### Choosing the share of Si replaced by Sn that gives SiC (zinc blende) its target bulk modulus

Task: determine the share of Si replaced by Sn for which the bulk modulus of SiC (zinc blende) equals 228.1 GPa to within 4.0 GPa, using LDA calculations in GPAW. We may carry out runs at 0, 25, 50, 75 and 100 % and at no intermediate or additional settings.

Starting at 75 %, the calculation gives 163.9 GPa. This is too low, and one run does not show which way to go, so a second run is made at 25 %. It gives 205.6 GPa. Continuing in the same direction, at 0 % the result is 230.4 GPa. That lies within the tolerance, and the search is complete after three runs. By interpolation, the setting for exactly 228.1 GPa is about 2.3 %.